### Finding the biaxial strain in the (0001) plane at which MgZnO2 (P3m1) reaches a given static permittivity

In this exercise, the biaxial strain in the (0001) plane is varied until the static permittivity of MgZnO2 (P3m1) equals 8.8 within 0.1. The values are calculated with PBE using VASP. Runs may be carried out at 0, +1.2, +2.4 and +3.6 %, and at no other settings.

The calculation at +2.4 %, our starting point, gives 8.4. This is too low. With a single run the direction is not yet known, so a second run is made at +1.2 %. It gives 8.1.

A straight line through the last two runs reaches the target at about +4.0 %. The nearest available setting is +3.6 %, which gives 8.8. The result is within the tolerance, so the target of 8.8 is met and no further runs are needed.